Target: a Debye temperature of 432.03 K, within 6.00 K, from a pool of 10 crystals that contain cobalt. Each run covers one candidate, using PET-OMat-S in UPET. Below, every candidate appears with its known mean atomic mass.

```
candidate    structure  mean atomic mass (u)
CrCoTe4         P2_1/c                 103.6
CoNiCu            Imm2                  60.4
Co5Ni2Pt3         P3m1                  99.7
Co5Mo3             R32                  72.8
CoCuAg2          P-6m2                  84.6
Fe3Co3Ni2         Pmmm                  57.7
AlCoCu            Pmmm                  49.8
MnFe2Co3Ni6       Pmm2                  58.0
Al4Co3Ni         Im-3m                  42.9
MnCo2             Fmmm                  57.6
```

The choice is guided by earlier results for crystals that contain cobalt: where the mean atomic mass is higher, the Debye temperature is mostly lower. We start with CrCoTe4, which gives 314.22 K. Since the result falls short, the next pick has a lower mean atomic mass: Co5Mo3 at 72.8 u, yielding 366.06 K. Too low. Moving to a lower mean atomic mass, we try MnCo2 (57.6 u) and get 371.23 K. Below target, so we choose a lower mean atomic mass. Al4Co3Ni (42.9 u) gives 527.65 K. The linear estimate from the last two results is a mean atomic mass of about 51.9 u. AlCoCu, with 49.8 u, is nearest among those left and gives 430.40 K. AlCoCu meets the target with 430.40 K, after five runs.